Calculations with PET-OMAD-S in UPET are used to find the pressure at which the maximum zone-centre phonon frequency without LO shift of Ni3Ge (Cu3Au type) comes to 308.6 cm⁻¹, to within 1.0 cm⁻¹. Calculations are available only at 0, 2, 4, 6 and 8 GPa.

The search begins at 8 GPa, where the result is 314.4 cm⁻¹.

A value that is too high at the very edge of the range leaves only one direction open. Accordingly, 6 GPa is tried next, with a result of 308.9 cm⁻¹.

This satisfies the tolerance. The search therefore ends, having required two runs in total.